# Adjusting strain along [010] under uniaxial stress to set the volume per atom of TaWTe2S2 (Cm)

For TaWTe2S2 (Cm), the strain along [010] under uniaxial stress giving a volume per atom of 22.13 Å³, within 0.02 Å³, was sought. The runs used r2SCAN+D3(BJ) in VASP 6.6.1. Runs were available for 0, +1, +2 and +3 %, and only for these.

The search began at 0 %, which gave 22.00 Å³. The result up to this point was too low, and stretching a crystal usually gives it more volume. The search accordingly moved to +2 %, where the value was 22.28 Å³.

A straight line through the last two runs reached the target at about +0.9 %. The nearest available setting was +1 %, which gave 22.14 Å³. The search ended here, since the result was within the tolerance.

All runs are collected in the table below, in the sequence in which they were performed.

| strain (%) | volume per atom (Å³) |
|---|---|
| 0 | 22.00 |
| 2 | 22.28 |
| 1 | 22.14 |